The task for Pd5B (I4/mmm) is to find the strain along [110] under uniaxial stress that brings its volume per atom to 13.599 Å³, within 0.007 Å³, using PET-OMAD-S calculations in UPET 0.3.1. We can run at -2.4, -1.2, 0, +1.2 and +2.4 %, with nothing in between.

Run 1, at +2.4 %, comes out at 13.761 Å³. Because stretching a crystal usually gives it more volume, a value that is too high means stepping toward 0 %. Result: 13.659 Å³. Drawing a straight line through the two latest results puts the target at about -1.4 %, so -1.2 % is used as the nearest available setting. Result: 13.613 Å³. That step went the right way but not far enough, so the next run goes further, to -2.4 %. It gives 13.578 Å³. Search ends without a match. The target of 13.599 Å³ lies between the results for -2.4 % and -1.2 %, which are neighbouring settings, but neither is within tolerance. Closest is -1.2 % at 13.613 Å³. A straight line between the two results reaches the target at about -1.7 %.

Every run mentioned above appears in the table below, in run order.

```
strain (%)	volume per atom (Å³)
2.4	13.761
0	13.659
-1.2	13.613
-2.4	13.578
```